Which strain along [010] under uniaxial stress gives ZrTiO4 (Pmma) a uniaxial stress of -5.9 GPa within 0.6 GPa? Runs with rigid-ion Morse in LAMMPS 22 Jul 2025 answer this. Runs are possible only at -1.5, -0.75, +0.75 and +1.5 %.

At +1.5 % the value is 5.3 GPa. The value so far is too high. Since more stretching needs more tensile stress, the next setting is +0.75 %, which gives 2.7 GPa. The last two runs, joined by a straight line, put the target near -1.73 %. At -1.5 %, the closest setting available: -5.8 GPa. That matches -5.9 GPa within tolerance, and the search stops here, after three runs.